**Searching crystals of two elements for a target elastic constant C12**

This page follows a search among 11 crystals of two elements for an elastic constant C12 of 43.87 GPa, within 5.00 GPa. Each candidate gets its own PET-OMat-S+D3(BJ) calculation in UPET.

Earlier calculations give the mean nearest-neighbour distance for every candidate, as the following table shows.

```
candidate    structure  mean nearest-neighbour distance (Å)
AlN        zinc blende                               1.8926
InAs              Pa-3                               2.6385
SnC        zinc blende                               2.1837
GeO2          P4_12_12                               1.7663
ZrC        zinc blende                               2.1882
SnO2            rutile                               2.0803
ZnS        zinc blende                               2.3295
AlN          rock salt                               2.0137
BaSe         rock salt                               3.3043
InSe             P-6m2                               2.6636
HgS        zinc blende                               2.5636
```

Among crystals of two elements, a larger mean nearest-neighbour distance mostly goes with a lower elastic constant C12, according to earlier results. This guides which candidate we try.

We start with BaSe, which gives 12.19 GPa. The result is too low. Next comes InSe, whose mean nearest-neighbour distance is smaller at 2.6636 Å, and it yields 23.52 GPa. Since the value is too low, we try HgS, which has a smaller mean nearest-neighbour distance (2.5636 Å). It gives 50.22 GPa. Fitting a straight line to the last two results gives about 2.5874 Å for the mean nearest-neighbour distance. The closest candidate left is InAs (Pa-3) (2.6385 Å), which yields 37.11 GPa. No untried candidate lies in the range the search now points to. The results and the search rule call for a mean nearest-neighbour distance between 2.5636 Å and 2.6385 Å. The closest we get is 50.22 GPa, for HgS, so the search ends without a match.